Here, 13 crystals of three elements are candidates for a volume per atom of 23.9 Å³, with a tolerance of 0.7 Å³. Their volumes per atom are calculated singly with PET-OMAD-S, run in UPET, until one fits. The table below gives the known mean atomic mass of every candidate.

```
candidate  structure  mean atomic mass (u)
MgCd2S3         Immm                  57.6
Y2GaP3         P-6m2                  56.7
In2SbAs3       P-6m2                  96.0
Hf3Ti5N8        Pmmm                  55.4
AlCu6Pb         Pmm2                  76.9
LuPd2Pb      Heusler                 148.8
BeHgS2        P6_3mc                  68.4
B3As2N          P3m1                  32.7
MoAsP         Cmc2_1                  67.3
Hg3Te2S         P3m1                 148.2
YSc4N5        I4/mmm                  33.9
TiZnSb2          R3m                  89.2
Ti3InC         Pm-3m                  54.1
```

Among crystals of three elements, previous calculations indicate that a higher mean atomic mass usually goes with a larger volume per atom. This trend informs which candidate to examine next.

Beginning with YSc4N5, the volume per atom is found to be 11.8 Å³.

Too low, then. Moving to a higher mean atomic mass leads to In2SbAs3 (96.0 u), for which the calculation returns 23.4 Å³.

This crystal fulfils the requirement, and no further candidates need to be examined.